At which biaxial strain in the (0001) plane does the mean nearest-neighbour distance of TaW3Te2S6 (P-6m2) come to 2.525 Å, within 0.001 Å? Calculations with PBE+D3(BJ), performed in GPAW 26.7.0, are used to answer this. Only the following settings can be evaluated: -1.5, 0, +1.5 and +3 %.

At -1.5 %, the initial run gives 2.496 Å.

The value so far is too low. Since stretching a crystal usually moves its atoms apart, the next run uses +1.5 %, which gives 2.514 Å.

From a straight line through the previous two points, the target should be reached at roughly +3.3 %. The next run, at +3 %, gives 2.525 Å.

This meets the tolerance, and the search is complete after three runs.